I want the thickness of a film with (100) faces at which Sc3Al2N5 (C2/m) has a mean nearest-neighbour distance of 2.0423 Å, to within 0.0060 Å. The runs are SevenNet-0 calculations in SevenNet 0.13.0. I can only run the calculations at 4.4, 8.8, 13.2 and 17.6 Å.

I start at 8.8 Å, which gives 2.0099 Å. The value is below the target, but one point is not enough to know which way to go. At 17.6 Å I get 2.0643 Å.

The target lies between the results at 8.8 Å and 17.6 Å, so I run 13.2 Å next, between the two. Result: 2.0458 Å. That is inside the tolerance, and I need no further runs.